# Screening crystals that contain gallium by density of states near the Fermi level

Among 12 crystals that contain gallium, which one reaches a density of states near the Fermi level of 0.261 states/eV per atom within 0.009 states/eV per atom? The density of states near the Fermi level is calculated for a single candidate at a time, using rVV10 in the unnamed code. The following table summarises what earlier calculations tell us about the volume per atom of each candidate.

```
candidate    structure  volume per atom (Å³)
MnGa2S4          P-3m1                21.258
Ga4BiSb3          I4mm                27.360
Ga2Fe2O5         P-3m1                11.416
Ga4Te3S3          C2/m                24.911
GaBSbN             R3m                15.847
AlGaSbN            R3m                19.658
Ga2Te2Se          R-3m                26.355
GaInAsN            R3m                19.281
Ga2GeTe2Se2       R-3m                25.746
GaInSbN            R3m                21.242
GaInSbN             Cm                21.628
Ga2TeSe2          R-3m                24.820
```

Within crystals that contain gallium, earlier results show the volumes per atom and densities of states near the Fermi level mostly rising together, with a larger volume per atom usually meaning a higher density of states near the Fermi level. This is what guides our choice.

1. Starting with Ga2GeTe2Se2, we get 0.501 states/eV per atom.
2. The value is too high. GaBSbN has a smaller volume per atom, namely 15.847 Å³, so it comes next, giving 0.132 states/eV per atom.
3. From the last two results, a straight line reaches the target at a volume per atom of about 19.308 Å³. We take GaInAsN (19.281 Å³), the nearest remaining candidate, and get 0.242 states/eV per atom.
4. Going by a linear estimate through the last two results, the target lies at a volume per atom near 19.874 Å³. Among the remaining crystals, AlGaSbN is closest with 19.658 Å³, and it gives 0.254 states/eV per atom.

This crystal meets the target of 0.261 states/eV per atom within the tolerance, which ends the search after four runs.